Of 11 crystals that contain zinc, one is sought whose maximum zone-centre phonon frequency without LO shift is 246 cm⁻¹, within 9 cm⁻¹. Runs use LDA in CP2K, one candidate after another.

The candidates, with their known mean atomic mass:

```
candidate     structure  mean atomic mass (u)
ZnCdTe2             R3m                108.25
Zn4Te3Se             Pm                 90.41
ZnCdBr2Cl2           Cm                 68.08
Zn2PBr            P-6m2                 60.41
ZnPbSe2            R-3m                107.63
ZnGeSb2           I-42d                 95.38
Ca3ZnO4            R-3m                 31.20
ZnSn3S4           Pm-3m                 68.72
ZnSiGe2Te2          R3m                 82.32
ZnO         zinc blende                 40.69
Zn4TeSe3           P3m1                 78.25
```

Earlier results suggest a rule for crystals that contain zinc. Those with a higher mean atomic mass mostly show a lower maximum zone-centre phonon frequency without LO shift, and the next candidate is picked accordingly.

First candidate: ZnCdTe2. It gives 184 cm⁻¹.

That is too low, so next comes a crystal with a lower mean atomic mass: ZnGeSb2, at 95.38 u. It gives 229 cm⁻¹.

On a linear estimate the target needs a mean atomic mass of about 90.52 u. Among the remaining candidates, Zn4Te3Se is closest at 90.41 u. Its result is 218 cm⁻¹.

Zn4Te3Se does not follow the guide: its result is further off. Mean atomic mass alone does not decide the matter, and the search continues. Since the value is too low, Zn4TeSe3 is chosen for its lower mean atomic mass of 78.25 u. Its result is 246 cm⁻¹.

Having found the crystal that meets the target, the search stops after four runs.